A search of crystals of space group P4mm that contain platinum for a given elastic constant C11

Among 11 crystals of space group P4mm that contain platinum, which has an elastic constant C11 of 229.9 GPa, within 4.0 GPa? We calculate the elastic constant C11 for one candidate after another with EAM in LAMMPS. For each candidate, the mean nearest-neighbour distance from earlier calculations is:

| candidate | mean nearest-neighbour distance (Å) |
|---|---|
| FeCo3Ni3Pt | 2.49 |
| Fe2Co2NiPt | 2.44 |
| Co2PdPt | 2.62 |
| Co3NiCu5Pt | 2.52 |
| Fe2Co2Ni3Pt | 2.50 |
| CoNiPdPt | 2.60 |
| Co3Cu3Pt2 | 2.54 |
| Fe5Co6CuPt2 | 2.45 |
| Fe2Co3Ni2Pt7 | 2.60 |
| FeCo2Ni4Pt | 2.49 |
| Ni2PdPt | 2.53 |

In earlier results for crystals of space group P4mm that contain platinum, crystals with a larger mean nearest-neighbour distance mostly have a higher elastic constant C11. This rule, which applies to crystals of space group P4mm that contain platinum, directs the search. We begin with Co2PdPt and obtain 315.9 GPa. The value exceeds the target, so the choice moves to a smaller mean nearest-neighbour distance. FeCo3Ni3Pt (2.49 Å) gives 228.0 GPa. This crystal is the one sought, and the search ends.